# Target ionisation energy in films with (001) faces

Goal: find one of 8 films with (001) faces with an ionisation energy of 3.9 eV, within 0.1 eV. Candidates are calculated one by one with PBE in VASP. Earlier calculations give the band gap of every candidate. The values are listed below.

| candidate | crystal structure | film | band gap (eV) |
|---|---|---|---|
| SiO2(001) | P4_32_12 | 7.1 Å | 3.5 |
| TiWO4(001) | P2_1/c | 5.0 Å | 0.4 |
| Li2CrO3(001) | C2/c | 7.0 Å | 0.3 |
| SrI2(001) | Pnma | 17.0 Å | 2.9 |
| ScTaO4(001) | P2/c | 10.3 Å | 3.3 |
| HfTiO4(001) | P2_1/c | 7.8 Å | 2.4 |
| SrMoO4(001) | I4_1/a | 9.1 Å | 3.7 |
| Hg2As3I(001) | C2/c | 4.2 Å | 1.3 |

In earlier results for films with (001) faces, the band gap and the ionisation energy mostly rise together. A larger band gap points to a higher ionisation energy. This guides the search.

First we calculate SiO2(001). The ionisation energy is 8.1 eV.

The result is above the target. Next is Li2CrO3(001), whose band gap is smaller, at 0.3 eV. It gives 3.9 eV.

This crystal is the match. The search took two runs.